The aim is to find which of 14 crystals that contain gallium has a band gap of 0.861 eV, within 0.100 eV. The band gap is calculated with PBEsol in the unnamed plane-wave code, one candidate at a time. The table lists the known mean atomic mass of every candidate.

```
candidate     structure  mean atomic mass (u)
SrHfGa2O6          Imm2                 50.16
Sc2AlGaO6         P-6m2                 28.26
GaCu2BSe4           I-4                 65.44
AlGa2In3P6         P3m1                 58.06
AlGa3GeSb2Te         Cm                 84.99
GaHg3N            Pm-3m                137.10
AlGa2InO6            R3                 37.72
GaInSe3            C2/m                 84.29
Hf2Ga6C           Fm-3m                 87.48
AlGaO3               Cm                 28.94
Ga3As2P            Imm2                 65.00
BaGaBO3F2         P-62c                 37.98
Ga4SiGeS2           I-4                 55.47
GaCo3Ge2         P6/mmm                 65.30
```

Among crystals that contain gallium, a higher mean atomic mass has mostly gone with a smaller band gap in earlier results. The search uses this as a guide. We start with Hf2Ga6C, which gives 0.000 eV. Too low, so we move to a lower mean atomic mass: GaCu2BSe4, with 65.44 u, gives 0.912 eV. With the target of 0.861 eV met within tolerance, this crystal ends the search. In total, two runs were made.